Setting the density of TiPtGe (half-Heusler) through the pressure

At what pressure does TiPtGe (half-Heusler) reach a density of 10.15 g/cm³, to within 0.03 g/cm³? I run r2SCAN+SOC calculations in VASP 6.6.1 to answer that. The available runs cover 0, 3, 6 and 12 GPa, with nothing in between.

I start at 0 GPa and get 9.97 g/cm³.

The value so far is too low. Since pressure raises the density, I move to 3 GPa, which gives 10.14 g/cm³.

That result is close enough to 10.15 g/cm³, and the search ends after two runs.